The volume per atom of SrNbO3 (cubic perovskite) depends on the strain along [001] under uniaxial stress. The aim is a value of 13.023 Å³, within 0.010 Å³. The runs use PBEsol in GPAW 26.7.0. Calculations are available only at -1, 0, +1 and +2 %.

The first run is at 0 %. It gives 12.924 Å³.

A result that is too low calls for a change of setting. The change is chosen because stretching a crystal usually gives it more volume. +1 % is taken next. It yields 12.994 Å³.

The direction is right, the step too short. The next setting is +2 %. It yields 13.068 Å³.

Between +1 % and +2 % there is no further setting. Their results enclose the target of 13.023 Å³. Neither lies within the tolerance. +1 % is closest, with 12.994 Å³. The target would be reached at about +1.4 % on a straight line.